# Finding the biaxial strain in the (0001) plane that gives Si3N4 (P6_3/m) a chosen mean nearest-neighbour distance

Suppose we need the mean nearest-neighbour distance of Si3N4 (P6_3/m) to be 1.7400 Å, within 0.0010 Å. We find the biaxial strain in the (0001) plane that achieves this by calculating with PET-OMAD-S in UPET at one setting after another. The calculations can only be run at the following settings: -1.6, -0.8, 0, +0.8 and +1.6 %.

A first run at +1.6 % returns 1.7495 Å.

The result so far is too high. Since stretching a crystal usually moves its atoms apart, the next setting should lie on the side that corrects this, so we ran +0.8 %, which gave 1.7447 Å.

A straight line through the last two runs reaches the target at about +0.02 %. The nearest available setting is 0 %, which gives 1.7373 Å.

The search ends without a setting that meets the target. The target of 1.7400 Å lies between the results for 0 % and +0.8 %, which are neighbouring settings, but neither result is within the tolerance. The closer of the two is 0 %, with 1.7373 Å. A straight line between the two results reaches the target at about +0.29 %.